### Finding a crystal with the right formation energy among crystals that contain boron

Using rev-vdW-DF2 in VASP 6.6.1, we calculate the formation energy of one candidate at a time, looking among 9 crystals that contain boron for one that gives −0.5149 eV/atom within 0.0300 eV/atom.

Before starting, it helps to list what we already know: the mean atomic mass of every candidate.

```
candidate          mean atomic mass (u)
InB4Sb5 (R3m)                      76.7
MnBN2 (P-6m2)                      23.4
BSbN2 (P-62m)                      40.1
AlB2N3 (C2/m)                      15.1
Ga2B2AsN3 (P-6m2)                  34.8
InB5P2N4 (Amm2)                    23.9
GaBSbN (Pmm2)                      54.1
GaIn2BN4 (Pmm2)                    45.8
InB4As5 (R3m)                      53.3
```

A useful pattern from earlier results: among crystals that contain boron, a higher mean atomic mass mostly comes with a higher formation energy. We will use this as a guide. Our first calculation is for Ga2B2AsN3, with a result of 0.2674 eV/atom. The result is above the target. Following the rule of thumb, we move to a lower mean atomic mass and choose MnBN2 (23.4 u), which gives −0.0812 eV/atom. We are above the target, so we go to AlB2N3, whose mean atomic mass of 15.1 u is lower. This gives −1.0325 eV/atom. The search is now finished, and it has not found the crystal we were after. From the rule behind the search and the values computed so far, the mean atomic mass should fall between 15.1 u and 23.4 u. Checking the remaining candidates shows that none of them is in this range. The nearest result came from MnBN2, at −0.0812 eV/atom.